Selecting from crystals that contain arsenic by band gap

Task: among 13 crystals that contain arsenic, identify one whose band gap is 1.64 eV to within 0.07 eV. The band gap is obtained with SCAN calculations in VASP, one crystal at a time. All structures were first relaxed using r2SCAN.

The table gives the known mean atomic mass of each candidate.

```
candidate    structure  mean atomic mass (u)
AlGa2AsN2       C222_1                  44.9
Ga4CdAs4S          R3m                  72.3
GaIn4AsP4          R3m                  72.8
Al6AsN5             Cm                  25.6
CsHg4As3        P4/mmm                 145.0
In3As2P           Imm2                  87.5
AlIn2As2P         Imm2                  72.9
Na3Ag3As2         R-3m                  67.8
Cs4Bi2AsCl3         Cm                 113.1
LiAsF6             R-3                  24.5
AlIn2AsN4           Pm                  48.4
GaIn5As6            Cm                  91.1
As3N5             Imm2                  36.9
```

For crystals that contain arsenic, earlier results show the band gap is mostly smaller where the mean atomic mass is higher. That points the way.

First, GaIn5As6: 0.00 eV.

Too low, so Na3Ag3As2 is tried next, with its lower mean atomic mass of 67.8 u. Result: 0.48 eV.

The value is too low. Moving to a lower mean atomic mass, AlGa2AsN2 (44.9 u) gives 1.24 eV.

Linearly, the target corresponds to a mean atomic mass of about 32.8 u. Among the remaining crystals, As3N5, with 36.9 u, is nearest. It gives 1.43 eV.

A straight line through the last two results puts the target at a mean atomic mass of about 28.1 u. Of those left, Al6AsN5 is nearest (25.6 u) and gives 1.65 eV.

That is close enough to the target, so this crystal is the answer.